Dependence of the isotopically pure lattice thermal conductivity at 300 K of B2SbP (P-4m2) on the shear strain between [110] and [001]

The question here is which shear strain between [110] and [001] gives B2SbP (P-4m2) an isotopically pure lattice thermal conductivity at 300 K of 224.23 W/(m K), within 2.00 W/(m K). It is answered by a series of PET-MAD-S 1.6 calculations in UPET. Calculations are available only at the settings 0, +1.12, +2.25 and +3.38 %.

The initial run is made at +1.12 % and gives 236.04 W/(m K).

Since the result is too high and its dependence on the setting is not yet known, a second calculation is made at +3.38 %, giving 222.83 W/(m K).

Since this value is within the tolerance of the target value, no further runs are needed.

An interpolation between the calculated points places the exact value of 224.23 W/(m K) at roughly +3.14 %.